The aim is to find the biaxial strain in the (0001) plane at which AlGa4As3P2 (R3m) has a volume per atom of 21.435 Å³, to within 0.050 Å³. I use PET-OMat-S+D3(BJ) in UPET 0.3.1. Runs are available at -2.25, -1.5, -0.75 and 0 % and at no other settings.

Run one, at 0 %: 21.785 Å³. The value so far is too high. Since stretching a crystal usually gives it more volume, I moved to -0.75 %, which gives 21.544 Å³. The last step went the right way but not far enough, so I go on to -1.5 %. It gives 21.298 Å³. The search ends without a match. Results for -1.5 % and -0.75 %, adjacent settings, fall on either side of 21.435 Å³, and both are outside the tolerance. -0.75 % comes closest at 21.544 Å³. Interpolating linearly between them, I estimate the target setting at about -1.08 %.

All runs from this brief appear below in the order in which they were made.

| strain (%) | volume per atom (Å³) |
|---|---|
| 0 | 21.785 |
| -0.75 | 21.544 |
| -1.5 | 21.298 |